## Share of In replaced by Ga as a handle on the elastic constant C12 of ScIn3O6 (R3)

In this exercise, the share of In replaced by Ga is varied until the elastic constant C12 of ScIn3O6 (R3) lies within 1.00 GPa of 158.15 GPa. The elastic constant C12 is calculated with PBE in Quantum ESPRESSO. Keep in mind that calculations are possible at 0, 33.3, 66.7 and 100 % only.

A first calculation at 66.7 % yields 149.25 GPa. The value is too low. One run alone does not tell the direction, so we try 33.3 % next and get 145.86 GPa. The direction has to be reversed, so the next run is at 100 %, which yields 158.52 GPa. That is close enough to 158.15 GPa to lie within the tolerance, so the search stops after three runs.